The aim is to identify the pressure for which H6C14SN2OF2 (P-1) exhibits a lattice parameter a of 6.4852 Å within 0.0300 Å. The calculations employ r2SCAN+D4 as implemented in the unnamed plane-wave code. In the present work, only the settings 0, 1, 2, 3 and 4 GPa were accessible to calculation.

The first run, at 4 GPa, gives 6.3754 Å. The current value is too low. As pressure usually shortens the lattice parameters, the appropriate next setting is 2 GPa, for which the calculation returned 6.5793 Å. A linear estimate based on the last two runs places the target near 2.9 GPa. The closest available setting is 3 GPa, which yields 6.4690 Å. At 3 GPa, the result of 6.4690 Å satisfies the target of 6.4852 Å, concluding the search after three runs.